## Choosing among crystals of space group R-3 that contain oxygen to match a set minimum direct gap

The aim is to find a crystal among 11 crystals of space group R-3 that contain oxygen whose minimum direct gap is 1.342 eV, accurate to 0.200 eV. Candidates are run one at a time with PBE in GPAW 26.7.0. Structures were not relaxed in these runs but taken from a prior relaxation with PBEsol.

The mean atomic mass of all candidates is already available, as shown in the following table.

<table>
<tr><th>candidate</th><th>mean atomic mass (u)</th></tr>
<tr><td>Al3InO6</td><td>29</td></tr>
<tr><td>HfWH2O6</td><td>46</td></tr>
<tr><td>SrSnB2O6</td><td>32</td></tr>
<tr><td>In6TeO12</td><td>53</td></tr>
<tr><td>Li8HfO6</td><td>22</td></tr>
<tr><td>MgTiBi2O6</td><td>59</td></tr>
<tr><td>CaMgC2O6</td><td>18</td></tr>
<tr><td>LiNbO3</td><td>30</td></tr>
<tr><td>LiVO3</td><td>21</td></tr>
<tr><td>LuGaO3</td><td>59</td></tr>
<tr><td>CuSbC2O6</td><td>31</td></tr>
</table>

The choice is guided by earlier results for crystals of space group R-3 that contain oxygen, in which candidates with a higher mean atomic mass mostly have a smaller minimum direct gap. The search begins with LiNbO3, giving 3.987 eV. The result is too high. Choosing a higher mean atomic mass, we take In6TeO12, whose mean atomic mass is 53 u, and get 1.254 eV. This is the crystal we were looking for, so the search ends here.